The question here is which of 10 crystals of space group Pmm2 has a mean nearest-neighbour distance of 1.777 Å, within 0.020 Å. We calculate the mean nearest-neighbour distance one candidate at a time, with PBE in VASP.

The following table gives the mean atomic mass of each candidate, known before the search starts.

```json
[
  {"candidate": "LiAgSiO3", "mean atomic mass (u)": 31.82},
  {"candidate": "KLuZr2O6", "mean atomic mass (u)": 49.25},
  {"candidate": "Cu3Ag3GeSn", "mean atomic mass (u)": 88.20},
  {"candidate": "Ti2VWSi4", "mean atomic mass (u)": 55.36},
  {"candidate": "Zn4Te2SeS", "mean atomic mass (u)": 78.47},
  {"candidate": "Sr2NbSbO6", "mean atomic mass (u)": 48.59},
  {"candidate": "TaSn2BiO6", "mean atomic mass (u)": 72.33},
  {"candidate": "TiWCN", "mean atomic mass (u)": 64.43},
  {"candidate": "TiRuBi2O6", "mean atomic mass (u)": 66.29},
  {"candidate": "Cd2Hg2SeS3", "mean atomic mass (u)": 100.14}
]
```

In earlier results for crystals of space group Pmm2, the mean nearest-neighbour distance was mostly larger where the mean atomic mass was higher. We use that to pick the next candidate.

The first candidate is Ti2VWSi4, and its mean nearest-neighbour distance comes out at 2.571 Å. That is too high, so we move to a crystal with a lower mean atomic mass: Sr2NbSbO6, at 48.59 u. It gives 2.074 Å. We need to come down, so we try LiAgSiO3, whose mean atomic mass of 31.82 u is lower. The calculation gives 1.784 Å. The result lies within the tolerance, which makes this crystal the answer.